The aim was a lattice parameter a of 4.13 Å for MgTe (NiAs type), with a tolerance of 0.01 Å, reached by varying the share of Mg replaced by Zn. All runs were done in the unnamed code at the PBEsol level. Runs were available for 0, 16.7, 50, 83.3 and 100 %, and only for these.

A first run was made at 100 %. It gave 4.00 Å. The first run used a setting at one end of the range and gave a value that was too low. The search therefore moved to the only side left and tried 83.3 %, which gave 4.05 Å. From the last two runs, a linear estimate placed the target near 57 %. Since 50 % was the closest available setting, it was used, giving 4.13 Å. Since this met the target within the tolerance, the search was complete after three runs.